**Finding the share of Mn replaced by Re that gives Mn2Al (I4/mmm) a chosen lattice parameter b**

The question here is at which share of Mn replaced by Re the lattice parameter b of Mn2Al (I4/mmm) reaches 4.197 Å, within 0.010 Å. I answered it with SOGGA calculations in VASP 6.6.1. Results can be computed for 0, 25, 50, 75 and 100 %, but not for any other setting.

The search begins at 50 %. Here the result is 4.044 Å.

This is too low. One result is not enough to tell which way to change the setting. I therefore tried 0 %, which gives 3.897 Å.

The result got worse after the last step. So I went the other way, to 100 %. There the result is 4.192 Å.

This is within the tolerance. The search is complete.